### Pressure as a control on the density of GaIn3Sb2P2 (Cmm2)

For GaIn3Sb2P2 (Cmm2), the goal is a density of 5.378 g/cm³ within 0.020 g/cm³, and the pressure that gives it is sought through PET-OMAD-S calculations in UPET. Only the settings 0, 1, 2, 3 and 4 GPa were available for the runs.

With the setting at 0 GPa, the first result is 5.291 g/cm³.

The value so far is too low. Since pressure raises the density, the next setting is 1 GPa, which gives 5.388 g/cm³.

With this value inside the tolerance, the search stops after two runs.

Interpolation between the runs puts the setting for exactly 5.378 g/cm³ at about 0.90 GPa.